This section finds, by r2SCAN+rVV10 calculations in the unnamed plane-wave code, the biaxial strain in the (010) plane at which the effective hole mass of HC (Pbca) comes within 0.01 mₑ of 2.31 mₑ. Calculations are available only at 0, +0.75, +1.5 and +2.25 %.

At 0 %, the calculation yields 2.38 mₑ. Run 1 was placed at a boundary setting and returned a value above the target. All remaining candidates lie on one side of it. The next run, at +0.75 %, returned 2.34 mₑ. A straight line through the last two runs reaches the target at about +1.31 %. The nearest available setting is +1.5 %, which gives 2.31 mₑ. This is within the tolerance of the target, and the search ends.